It was to be found which of 11 crystals that contain silicon reaches a mean nearest-neighbour distance of 2.496 Å, within 0.030 Å. For this, the candidates were calculated one at a time with PBEsol, using VASP 6.6.1.

Below, each candidate is given with its mean atomic mass, which was known in advance.

```
candidate    structure  mean atomic mass (u)
TiMoSi2Ge2        F222                 57.54
Ti2SiPb3O9      P4/mmm                 59.29
TiTa2VSi4         P2/m                 71.63
Si6GeSn5N16         P1                 37.81
NdPt2Si2        I4/mmm                118.11
Si2SnC3         P6_3mc                 35.15
Co3PtRuSi10       Imm2                 50.25
TaW3Si8           Immm                 79.76
Si12GeC3            Pm                 27.86
Zr2SiGeO8         C2/m                 34.26
ZrVSi2          Pmc2_1                 49.58
```

Among crystals that contain silicon, earlier results indicate that the mean nearest-neighbour distance is mostly larger where the mean atomic mass is higher. This served as a guide in the search.

A value of 2.620 Å was obtained for TaW3Si8, the first candidate. Too high a result was obtained, and the next candidate, TiTa2VSi4, was picked for its lower mean atomic mass of 71.63 u. Its result is 2.478 Å. With this value the target of 2.496 Å is reached within the tolerance, and this crystal was taken as the answer after two runs.